We look for the biaxial strain in the (001) plane that brings the mean nearest-neighbour distance of Pb2ClOF (Cmme) to 2.549 Å, allowing a deviation of 0.001 Å. Each run uses PBE in Quantum ESPRESSO. Only the settings 0, +0.8, +1.6 and +2.4 % are available for the runs, so the answer has to be one of these.

The first run, at 0 %, gives 2.546 Å.

The value so far is too low. Since stretching a crystal usually moves its atoms apart, the next setting to try is +0.8 %, which gives 2.549 Å. This is within the tolerance of the target, so the search ends here.